Finding the biaxial strain in the (110) plane at which SiC (zinc blende) reaches a target minimum direct gap

The question here is at which biaxial strain in the (110) plane the minimum direct gap of SiC (zinc blende) reaches 5.69 eV, within 0.01 eV, and we answer it with HSEsol calculations in VASP. Before any of this, the structures had been relaxed with a different method, r2SCAN. What we have to work with is a fixed set of settings, namely 0, +0.5, +1 and +1.5 %.

The first run is at +1 %, and it comes out at 5.53 eV. Too low, but one run alone doesn't show the direction, so we try +1.5 % next and get 5.45 eV. Following a straight line through the last two results lands us near 0.00 %. Running at the closest setting, 0 %, we get 5.69 eV. So we have hit the target of 5.69 eV within the tolerance, and it took three runs in total.